Which of 11 films with (010) faces has an electron affinity of 4.06 eV, within 0.10 eV? The electron affinity is calculated with PBE in SIESTA, one candidate at a time. All calculations start from structures relaxed earlier with PBEsol. From earlier calculations, the band gap is known for each candidate. The values are:

| candidate | crystal structure | film | band gap (eV) |
|---|---|---|---|
| PtI2(010) | P2_1/c | 17.0 Å | 0.47 |
| NaLi2Sc3N3Cl3(010) | Cm | 15.0 Å | 2.95 |
| YNbO4(010) | C2/c | 16.4 Å | 3.25 |
| CoAs2(010) | P2_1/c | 5.8 Å | 0.27 |
| HfO2(010) | P2_1/c | 7.7 Å | 2.23 |
| GaAlAs2(010) | Pmc2_1 | 6.9 Å | 1.48 |
| Si2P2S(010) | Cmc2_1 | 6.3 Å | 0.87 |
| Al3In2As4P(010) | Imm2 | 8.2 Å | 1.01 |
| BaSrZn2S2O2(010) | Amm2 | 9.6 Å | 2.27 |
| Na2PbO2(010) | P2_12_12_1 | 13.5 Å | 2.24 |
| AlIn4Sb2P3(010) | R3m | 4.3 Å | 1.69 |

Previous results on films with (010) faces indicate that the electron affinity is mostly smaller when the band gap is larger. This trend directs the search.

For Na2PbO2(010), the first candidate, the electron affinity is 1.42 eV. The value is too low. The candidate CoAs2(010) has a smaller band gap, 0.27 eV, and its result is 4.56 eV. By a linear estimate, the target corresponds to a band gap of about 0.58 eV. Among the remaining crystals, PtI2(010) at 0.47 eV is closest. It gives 4.97 eV. The result for PtI2(010) runs against the expected trend. The band gap does not fully determine the outcome. Further candidates follow. Since the value is above the target, the search moves to a larger band gap. Al3In2As4P(010), at 1.01 eV, yields 4.00 eV. The search ends with this crystal.